The task is to find the biaxial strain in the (001) plane that brings the density of WSi2 (I4/mmm) to 9.75 g/cm³, within 0.02 g/cm³, with PBEsol calculations in GPAW 26.7.0. Calculations are available only at 0, +1, +2 and +3 %.

The first run, at 0 %, gives 9.90 g/cm³.

It is known that stretching a crystal usually lowers its density. As the current value is too high, the next run uses +2 % and gives 9.58 g/cm³.

By a linear estimate from the last two runs, the target lies at about +0.9 %. The nearest setting, +1 %, yields 9.74 g/cm³.

The result meets the target of 9.75 g/cm³ within the tolerance, so the search stops here.